For HgPbTeSe (P4/mmm), we seek the pressure that yields a Fermi velocity of 7.94 ×10⁵ m/s to within 0.07 ×10⁵ m/s, by means of SCAN calculations in VASP. Prior to these calculations, all structures were relaxed using PBEsol. Runs are available exclusively at 0, 2, 4 and 6 GPa, and no intermediate settings were examined.

A first run is performed at 6 GPa and gives 8.14 ×10⁵ m/s.

With the extreme setting yielding an excessive value in the first run, the remaining candidates all lie on a single side. The subsequent calculation at 4 GPa returns 7.78 ×10⁵ m/s.

The target of 7.94 ×10⁵ m/s is bracketed by the neighbouring settings 4 GPa and 6 GPa, but both results lie outside the tolerance. The best available setting is 4 GPa, which gives 7.78 ×10⁵ m/s, and a straight-line interpolation puts the target at approximately 4.9 GPa.